Which of 11 crystals of space group Pm has a maximum zone-centre phonon frequency without LO shift of 528.8 cm⁻¹, within 10.0 cm⁻¹? The maximum zone-centre phonon frequency without LO shift is calculated for one candidate at a time with PET-OMAD-S in UPET.

Values of the bulk modulus are already available for all candidates from earlier calculations and are summarized in the following table.

```
candidate    bulk modulus (GPa)
ZrPt3Si3Ge                  150
Ge6Sn2TeSe7                  42
In4As3P                      56
PdPt3Ge4                    152
HfTi2TaSi4                  158
ZrTiPd2Si4                  140
Cu3PS4                       81
Ti3VSi4                     152
YScIn2N4                    174
Hf2Ta3V3C8                  266
Al4SbAs2P                    65
```

Earlier results for crystals of space group Pm show that those with a higher bulk modulus mostly have a higher maximum zone-centre phonon frequency without LO shift. This tendency guides the choice among the candidates.

For YScIn2N4, the first candidate, the maximum zone-centre phonon frequency without LO shift comes out as 607.8 cm⁻¹.

Because this is too high, the search moves to ZrPt3Si3Ge, a crystal with a lower bulk modulus of 150 GPa. Its result is 364.1 cm⁻¹.

The last two results define a straight line that reaches the target at a bulk modulus of about 166 GPa. The nearest candidate still available is HfTi2TaSi4, with 158 GPa, and its result is 447.2 cm⁻¹.

The search ends here without a match for the target of 528.8 cm⁻¹. The results obtained so far, read alongside the guiding rule, indicate that the wanted crystal should have a bulk modulus between 158 GPa and 174 GPa. No candidate that remains untried has a bulk modulus in this interval. Of the crystals computed, YScIn2N4 came closest, with a value of 607.8 cm⁻¹.